Ga2SbAs (P3m1): locating the share of As replaced by P that yields a chosen lattice parameter a

The question is at which share of As replaced by P the lattice parameter a of Ga2SbAs (P3m1) reaches 4.098 Å, within 0.005 Å. Calculations with r2SCAN in VASP 6.6.1 are used to answer it. The accessible settings are limited to 0, 33.3, 66.7 and 100 %, and the answer is therefore confined to these values.

The first run, at 66.7 %, gave 4.108 Å. As the value is too high and the direction is not yet known, a second point was calculated at 100 %. The result was 4.081 Å. No available setting gives a result within the tolerance. The two settings on either side of the target of 4.098 Å are 66.7 % and 100 %, and the closer of them is 66.7 %, which gave 4.108 Å. Linear interpolation between their results indicates a setting of about 79 %.